Which of 10 crystals of space group Pmm2 reaches an effective electron mass of 0.286 mₑ, within 0.030 mₑ? To answer this, I computed the effective electron mass of one candidate at a time with PBE in VASP 6.6.1.

Table 1 lists the minimum direct gap of each candidate, taken from earlier calculations.

```
candidate   minimum direct gap (eV)
Zr2HfSnO8                      2.43
Zr2SnPbO6                      1.91
ZrSn2Pb3O9                     1.82
BaHf2PbO6                      3.60
YTlSeO                         1.39
B4P3N                          0.70
LaNbPb2O6                      2.12
Ba3Ti2SnO9                     2.47
KSn2BiO6                       1.78
CaCdAsBr                       1.47
```

Within crystals of space group Pmm2, earlier calculations show that the effective electron mass mostly rises together with the minimum direct gap, such that a larger minimum direct gap means a larger effective electron mass. The search followed this trend.

I began with Zr2HfSnO8 and found an effective electron mass of 0.464 mₑ. Since the result is above the target, the next candidate was Zr2SnPbO6, with a smaller minimum direct gap of 1.91 eV. This gave 0.363 mₑ. A linear estimate from the last two results places the target near a minimum direct gap of 1.51 eV. The nearest remaining candidate is CaCdAsBr, with 1.47 eV, which gave 0.249 mₑ. Drawing a straight line through the two most recent points, I expect the target at a minimum direct gap of roughly 1.61 eV. I therefore calculated KSn2BiO6, whose minimum direct gap of 1.78 eV is the closest left, and obtained 0.306 mₑ. This crystal is therefore the one I was looking for.